The aim was to identify, among 12 films that contain zinc, a crystal whose surface energy equals 1.79 J/m² to within 0.06 J/m². Calculations at the PBEsol level were run with Quantum ESPRESSO for one candidate at a time.

The candidates are listed below together with their mean nearest-neighbour distance, taken from earlier calculations.

```
candidate           crystal structure    film  mean nearest-neighbour distance (Å)
VZn2Au(110)                    P4/mmm   3.9 Å                                2.566
ZnCdHgTe3(100)                   Imm2   6.7 Å                                2.698
MgZn3O4(010)                       Cm   6.5 Å                                1.903
Mg3ZnO4(010)                     C2/m   4.5 Å                                2.027
ZnSiS3(010)                        Cc   5.6 Å                                2.098
Zn2Cd3Se2S3(11-20)                R3m   4.1 Å                                2.356
ZnCdTe2(110)                    I-42d   6.7 Å                                2.635
MgZn2O3(11-20)                   P3m1   9.7 Å                                1.924
Sr2ZnWO6(010)                  P2_1/c   5.6 Å                                1.935
ZnSiN2(100)                    Pna2_1   5.2 Å                                1.719
ZnSb2O6(100)                 P4_2/mnm   9.4 Å                                1.972
ZnGeN2(100)                    Pna2_1  13.6 Å                                1.861
```

Among films that contain zinc, a larger mean nearest-neighbour distance has mostly been found together with a lower surface energy in earlier results. The choice of the next candidate is guided by this.

The search was started with Sr2ZnWO6(010). Its surface energy was found to be 0.95 J/m². A result below the target was obtained, so ZnSiN2(100) was selected, having a smaller mean nearest-neighbour distance of 1.719 Å. The calculation gave 1.84 J/m². This crystal is therefore the one that was sought, and the search is ended.